# Matching a target formation energy within crystals that contain tin

Among 13 crystals that contain tin we look for a crystal whose formation energy is −2.135 eV/atom to within 0.100 eV/atom. Each candidate is calculated separately with PBEsol, using the unnamed code.

Earlier calculations give the following values of mean nearest-neighbour distance for the candidates.

```
candidate      structure  mean nearest-neighbour distance (Å)
Ge2SnN4               Pm                                 1.87
ZrSi2SnO8           P3m1                                 1.74
MgSn3O4              P-1                                 2.09
ZnAu2SnSe4         I-42m                                 2.51
Cu3AuSn4           P-3m1                                 2.60
NiAg2Sn           Pmn2_1                                 2.74
HfGeSn2O8             Pm                                 1.98
Fe2SnPbO6         P4/mmm                                 2.05
Sn3Pb3Te2SeS3         Cm                                 2.90
Ge2SnTe3          I4/mmm                                 2.94
TiSiGeSnO8          Imm2                                 1.86
CuPd2Sn3            R-3c                                 2.65
ZrHf2SnO8           Pmm2                                 2.05
```

The choice is guided by a trend seen in earlier results for crystals that contain tin: where the mean nearest-neighbour distance is larger, the formation energy is mostly higher.

First, ZnAu2SnSe4 is calculated, with a formation energy of −0.192 eV/atom.

The result is above the target. The next candidate should have a smaller mean nearest-neighbour distance, and ZrSi2SnO8 (mean nearest-neighbour distance 1.74 Å) gives −2.390 eV/atom.

A straight line through the last two results puts the target at a mean nearest-neighbour distance of about 1.83 Å. Of the remaining candidates, TiSiGeSnO8 comes nearest (1.86 Å) and gives −2.268 eV/atom.

Joining the last two results by a straight line gives a mean nearest-neighbour distance of about 1.99 Å for the target. Among those left, HfGeSn2O8 is closest, at 1.98 Å, and it gives −2.092 eV/atom.

The search ends here after four runs: this crystal meets the target.